The task was to set the biaxial strain in the (001) plane so that Ti3Al2Ni3 (Pm) had a mean nearest-neighbour distance of 2.5316 Å, within 0.0020 Å. Calculations with PBEsol in the unnamed code answered it. The answer had to come from runs at -1, 0, +1 and +2 %. Those were the only settings allowed.

A first run at 0 % came out at 2.4992 Å. We had a value that was too low. The physics was clear: stretching a crystal usually moves its atoms apart. So +2 % came next. Its result was 2.5322 Å. The target was 2.5316 Å, and this result fell within the tolerance. The search ended. An interpolation between the runs placed exactly 2.5316 Å at about +1.96 %.